We seek the biaxial strain in the (0001) plane at which Hg4Te3Se (R3m) has a density of 8.13 g/cm³, to within 0.02 g/cm³. The density is calculated with Stillinger-Weber using LAMMPS. Consider only -4.5, -3, -1.5 and 0 %, since runs at any other setting are not possible here.

The first run, at -3 %, gives 8.41 g/cm³. The current result is too high. It is known that stretching a crystal usually lowers its density. The search therefore moves to 0 %, which gives 8.14 g/cm³. This lies within the tolerance, and the search ends.